# Maximum atomic spin moment of MnCoNiPt (Pmmm) as a function of biaxial strain in the (001) plane, and where it meets the target

The task was to find, by calculation with PBE in VASP, the biaxial strain in the (001) plane at which MnCoNiPt (Pmmm) has a maximum atomic spin moment of 3.39 μB within 0.01 μB. Keep in mind that we can run it at 0, +1.5, +3 and +4.5 %, and at no other setting.

The first setting tried was 0 %, and it gave 3.24 μB.

Next comes +3 %, with a result of 3.39 μB. The reason for this choice is that the first run, at an end of the available settings, gave a value that was too low, which leaves only one side open.

That meets the target within the tolerance, so there was no need to go further. In all, the search used two runs.